Search among crystals of space group Cmmm for a given Debye temperature

Among 11 crystals of space group Cmmm, a crystal with a Debye temperature of 634 K is sought, within a tolerance of 10 K. Each candidate is calculated in turn, with PBEsol in the unnamed code.

The table below lists the mean nearest-neighbour distance of the candidates, taken from previous calculations.

```
candidate  mean nearest-neighbour distance (Å)
HfTa                                     2.912
InMoO4                                   1.975
NbWSi4                                   2.642
AlMoO4                                   1.896
Ta3VC4                                   2.171
AlMo                                     2.676
GaMoO4                                   1.935
HfSnO4                                   2.074
TiMo                                     2.640
AlMo2B2                                  2.123
NbWO4                                    1.990
```

Among crystals of space group Cmmm, a larger mean nearest-neighbour distance has in earlier results mostly gone with a lower Debye temperature, and the selection is made accordingly.

The search began with AlMoO4. Its Debye temperature came out as 794 K. Too high. Following the rule of thumb, Ta3VC4 was chosen next for its larger mean nearest-neighbour distance of 2.171 Å, and it gave 638 K. The result matches the target of 634 K, so this is the crystal that was looked for. The search took two runs.